# Screening crystals of four elements by effective hole mass

I have 11 crystals of four elements to choose from and want one with an effective hole mass of 1.88 mₑ, within 0.06 mₑ. The effective hole mass is calculated with PBEsol in the unnamed plane-wave code, candidate by candidate. From earlier calculations I already know the band gap of each candidate:

\begin{tabular}{lrr}
\hline
candidate & structure & band gap (eV) \\
\hline
NaHf2BiO6 & R3 & 3.2 \\
YAl2Ga2N5 & R3m & 0.7 \\
Zn2AlInO5 & P6\_3/mmc & 1.6 \\
Ca4ZrHf3S12 & Pm & 0.4 \\
Hf3SnPb2O9 & P-3m1 & 2.1 \\
GdAl2GaO6 & Cm & 2.7 \\
Al3GaIn2P6 & P31m & 1.4 \\
Zn2Ge2SbP3 & C2 & 0.6 \\
ZrTiCo2Bi2 & P-4m2 & 0.9 \\
YSc2Al2N5 & R-3m & 0.3 \\
Na2BeSnS4 & I-4 & 2.3 \\
\hline
\end{tabular}

Among crystals of four elements, a larger band gap mostly goes with a larger effective hole mass, as earlier results show. This tells me which candidate to try.

The first candidate is Al3GaIn2P6. Its effective hole mass comes out as 0.30 mₑ.

The result lies below the target. Next I take NaHf2BiO6, with a larger band gap of 3.2 eV, and obtain 2.52 mₑ.

A linear estimate based on the last two results points to a band gap of about 2.7 eV. With 2.7 eV, GdAl2GaO6 is the closest candidate left. It gives 1.88 mₑ.

This is the crystal I was looking for, so the search ends here.